Biaxial strain in the (100) plane as a control parameter for the band gap of HfTi3O8 (Cm)

The biaxial strain in the (100) plane at which the band gap of HfTi3O8 (Cm) equals 1.99 eV within 0.03 eV is sought. Calculations are carried out with PBEsol in the unnamed plane-wave code. Runs are restricted to the settings -2, -1, 0, +1 and +2 %.

The first run is made at +2 % and gives 1.82 eV.
The first run was made at the extreme setting of the range, and the value obtained there was too low. Only settings on one side remain, so 0 % is run next. It gives 2.01 eV.
This is within the tolerance around the target of 1.99 eV, and the search is ended after two runs.